The aim of this series is to determine at which share of As replaced by P the mean nearest-neighbour distance of BeGeAs2 (R3m) reaches 2.2863 Å, within 0.0050 Å. Calculations with PET-OMat-S in UPET are used to answer this. It should be noted that results can be obtained only at 0, 25, 50, 75 and 100 %.

The initial run was made at 100 % and produced 2.2158 Å. The starting setting was the most extreme one available. Its value fell short of the target. Settings on the far side do not exist, so the search moved the other way. With 50 %, the value is 2.2624 Å. A linear estimate from the last two results places the target at about 24 %. The run was made at 25 %, the closest setting available, and yielded 2.2866 Å. The result is within the tolerance, so no further runs are required.